To find out which biaxial strain in the (111) plane gives NaBr (rock salt) a mean nearest-neighbour distance of 2.999 Å, within 0.002 Å, we carry out a series of PBE+SOC calculations in SIESTA. Calculations are available only at the following settings: -1.5, -0.75, 0, +0.75 and +1.5 %.

A first calculation at +0.75 % yields 3.024 Å. With the result too high, we can rely on a simple physical fact: stretching a crystal usually moves its atoms apart. The setting that this suggests next is −0.75 %, and it gives 3.008 Å. A straight line through the last two runs reaches the target at about −1.59 %. The nearest available setting is −1.5 %, which gives 2.999 Å. This is close enough to 2.999 Å to end the search, which took three runs in total.